### Screening of crystals of three elements with respect to effective electron mass

A crystal with an effective electron mass of 0.37 mₑ, within 0.07 mₑ, was searched for among 9 crystals of three elements. To this end, the effective electron mass was computed with GPAW, using PW91, for one candidate at a time. The crystal structures had been relaxed beforehand with PBE. The minimum direct gap of each candidate, as known from earlier calculations, is listed in the following table.

| candidate | structure | minimum direct gap (eV) |
|---|---|---|
| Ge2CO6 | C222 | 3.406 |
| CaCO3 | R-3c | 5.091 |
| Cu3I2Br | Imm2 | 0.547 |
| Hf2In2O7 | C2/m | 2.609 |
| TiSiO4 | C2 | 3.552 |
| CsNa2S3 | Amm2 | 1.720 |
| Si2CO6 | C222 | 6.140 |
| Sn2CO6 | C222 | 1.662 |
| ZnCd3Se4 | Cm | 0.582 |

Candidates were selected with the help of earlier results for crystals of three elements, which show that a larger minimum direct gap mostly coincides with a larger effective electron mass.

The calculation for Si2CO6, chosen as the first candidate, yielded 0.55 mₑ. A crystal with a smaller minimum direct gap was required, since the result was too high. For CaCO3, with 5.091 eV, the calculation yielded 1.89 mₑ. With CaCO3, the result departed from the target despite the rule of thumb, so the minimum direct gap is evidently not decisive on its own. The search was then continued. As the value was too high, Sn2CO6 was taken next because of its smaller minimum direct gap of 1.662 eV. A value of 0.41 mₑ was obtained. Agreement within the tolerance was thereby obtained, and the search among the crystals was ended after three runs.